This experiment searches 13 crystals that contain yttrium for a minimum direct gap of 0.66 eV, with a tolerance of 0.10 eV. The minimum direct gap of each candidate is obtained separately with LDA in SIESTA. No relaxation was performed at this stage. The structures had already been relaxed with r2SCAN.

For each candidate the mean atomic mass is known in advance. The table gives these values.

\begin{tabular}{lr}
\hline
candidate & mean atomic mass (u) \\
\hline
Y2AlGaO6 (R3) & 37.1 \\
YSc3In4N8 (P3m1) & 49.7 \\
Y2Al3BN6 (Cm) & 29.5 \\
Y3In2N5 (Immm) & 56.6 \\
Y2MgO4 (I4/mmm) & 38.0 \\
YIn4N5 (I4/m) & 61.8 \\
YScSi2O7 (C2) & 27.5 \\
Y2Ge2O7 (C2/m) & 39.6 \\
Y2Sc3Al3N8 (Cm) & 31.6 \\
Y2GaIn3N6 (Cm) & 56.3 \\
Y2ScIn3N6 (C2) & 54.3 \\
Y2GaTlO6 (R3) & 54.8 \\
Y6ScInN8 (P2/m) & 50.3 \\
\hline
\end{tabular}

Earlier results for crystals that contain yttrium show that those with a higher mean atomic mass mostly have a smaller minimum direct gap. This guides the choice of candidates.

The search starts with Y2AlGaO6, which gives 3.59 eV. The result exceeds the target. The next candidate therefore has a higher mean atomic mass: Y3In2N5 (56.6 u), which gives 0.79 eV. Since the value lies above the target, YIn4N5 is chosen for its higher mean atomic mass of 61.8 u. Its result is 0.73 eV. The crystal sought has thus been found, and the search is complete.